# A target band gap among crystals that contain lithium

This search goes through 10 crystals that contain lithium to find a band gap of 1.9 eV, within 0.2 eV. One candidate is calculated at a time, using optB88-vdW in SIESTA. The table below gives the formation energy of every candidate, taken from earlier calculations.

| candidate | structure | formation energy (eV/atom) |
|---|---|---|
| LiScH2F2 | R3m | -2.14 |
| LiLuH2F2 | R3m | -2.15 |
| LiMgPtSn | F-43m | -0.67 |
| Li2PbAsN | P4/mmm | -0.21 |
| NaLi2Bi3S6 | C2/m | -0.98 |
| LiScO2 | P6_3/mmc | -3.20 |
| LiAlO2 | P3m1 | -2.81 |
| Li2MoGeO6 | R-3 | -2.13 |
| LiInO | Pma2 | -1.36 |
| Li2Au3H6 | C2/m | 0.02 |

In crystals that contain lithium, as earlier results show, the band gap mostly falls as the formation energy rises: a higher formation energy goes with a smaller band gap. This guides the search. The search starts with Li2Au3H6, which gives 0.0 eV. Since the value is too low, LiInO is chosen next for its lower formation energy, -1.36 eV/atom. It gives 0.0 eV. The result is below the target. A crystal with a lower formation energy is next, LiAlO2 at -2.81 eV/atom, and it gives 1.9 eV. The result meets the target value 1.9 eV. This crystal is the one sought, found after three runs.